For 9 crystals with the rock-salt structure, the task is to find one whose band gap equals 2.169 eV within 0.200 eV, by calculating the band gap of single candidates in VASP 6.6.1 with r2SCAN+D3(BJ).

Values of formation energy from earlier calculations are given for all candidates in the following table.

```
candidate  formation energy (eV/atom)
SrTe                          -2.0583
HgI                           -0.2728
CuTe                           0.0101
HgS                           -0.1205
LiCl                          -2.1504
MgSe                          -1.4926
CuS                           -0.2377
MgTe                          -0.9980
CsCl                          -2.2883
```

Among crystals with the rock-salt structure, a higher formation energy has mostly been found together with a smaller band gap in earlier results, and the search is guided accordingly.

LiCl was calculated first and yielded 7.602 eV. As the last result is too high, HgI, with a higher formation energy (-0.2728 eV/atom), was calculated next and gave 0.000 eV. Joining the last two results by a straight line, the target corresponds to a formation energy of approximately -0.8085 eV/atom. The calculation for MgTe, the nearest remaining candidate at -0.9980 eV/atom, gave 0.971 eV. A linear estimate from the last two points places the target near a formation energy of -1.8927 eV/atom. The closest remaining candidate is SrTe, at -2.0583 eV/atom, which yielded 2.102 eV. This crystal reproduces 2.169 eV within the tolerance and is therefore the one that was looked for.